Question: at which share of Cd replaced by Zn does the lattice parameter c of CdCN2 (R-3m) reach 14.00 Å, within 0.03 Å? Calculations with r2SCAN in the unnamed code answer it. Calculations can be done at 0, 33.3, 66.7 and 100 % and at no other settings.

First run at 33.3 %: 14.33 Å. That is too high, and one run does not show which way to go, so a second run follows at 100 %: 14.00 Å. That is close enough to the target of 14.00 Å, and the search stops after two runs.